This search looks for the biaxial strain in the (0001) plane that brings the density of LaYAl2O6 (R32) to 5.887 g/cm³. A deviation of up to 0.010 g/cm³ is accepted. All runs use MACE-MPA-0+D3(BJ) in MACE. Calculations could be carried out at -1.5, -0.75, 0, +0.75 and +1.5 % and at no other settings.

The starting point is 0 %. It gives 5.921 g/cm³. The result so far is too high. It is known that stretching a crystal usually lowers its density. The next run therefore uses +1.5 %. It gives 5.788 g/cm³. The target lies between the results at 0 % and +1.5 %. The next run is at +0.75 %, between them. It gives 5.854 g/cm³. The search ends without a match. The target of 5.887 g/cm³ lies between the results for 0 % and +0.75 %. Neither result is within the tolerance. The best available setting is +0.75 %, which gives 5.854 g/cm³. Linear interpolation places the target near +0.38 %.